This section finds the shear strain between [0001] and [11-20] that gives Y2O3 (P-3m1) a minimum direct gap of 4.341 eV, within 0.005 eV. All runs used PBEsol as implemented in GPAW 26.7.0. Structural relaxation had been done with r2SCAN before these calculations. Only 0, +1.8, +3.6 and +5.4 % are available as settings for the runs.

The first run, at 0 %, gives 4.354 eV. The result of the first run was too high. That run used a setting at the end of the range, so only one side was left to search. With +1.8 %, the value was 4.341 eV. The search stops here, since the result matches 4.341 eV within the tolerance.